The question here is which of 12 crystals that contain aluminium has a formation energy of -1.974 eV/atom, within 0.100 eV/atom. The formation energy is calculated with SCAN in VASP, one candidate at a time.

Earlier calculations provide the mean nearest-neighbour distance for all candidates. They are collected here.

```
candidate	structure	mean nearest-neighbour distance (Å)
Y2Sc5AlN8	C222	2.232
TiAl5Rh	P4/mmm	2.567
BaZrAl2O6	R32	1.992
AlCu2Pt	P2/m	2.559
Al3Sb2As	I-4m2	2.581
Al4Cu	I4/mmm	2.666
AlWO4	Cmmm	1.890
TiAl	P4/mmm	2.814
TiAl2PbO6	P4/mmm	1.962
LuScAl2S6	P2_1/c	2.354
Al3SbAsP	P3m1	2.447
Al3CoNiRu	P3m1	2.460
```

In earlier results for crystals that contain aluminium, the formation energy was mostly higher when the mean nearest-neighbour distance was larger. The next candidate is chosen with this in mind.

For the first candidate, LuScAl2S6, the formation energy comes out as -1.601 eV/atom. Since the result exceeds the target, the next choice is Y2Sc5AlN8, whose mean nearest-neighbour distance of 2.232 Å is smaller. It yields -1.945 eV/atom. This is the crystal we were looking for, and the search ends here.